Calculations at the PBEsol level in VASP 6.6.1 were used to locate the biaxial strain in the (001) plane at which NaCdSb (Pnma) attains a density of 5.354 g/cm³, to within 0.007 g/cm³. Runs can be carried out only at -0.8, 0, +0.8 and +1.6 %, with no intermediate settings.

A first calculation at +1.6 % gives a value of 5.304 g/cm³. It is known that stretching a crystal usually lowers its density. As the value reached so far is too low, the search moves to the side this points to, where 0 % gives 5.403 g/cm³. From a straight line through the last two points, the target should lie at roughly +0.79 %. The run at +0.8 %, the nearest setting available, yields 5.353 g/cm³. This value is within the tolerance, so the search ends after three runs.